We searched for the pressure that gave IrO2 (rutile) a Poisson's ratio of 0.364, within 0.002. The calculations used PBEsol in VASP. We could run the calculations at 0, 3, 6, 9 and 12 GPa and at no other settings.

At 0 GPa, the first run gave 0.347. The first run had used the setting at one end of the range. Its result was too low. Only settings on one side were left. The next was 6 GPa. It gave 0.364. The target was 0.364, and this result fell within the tolerance. The search ended.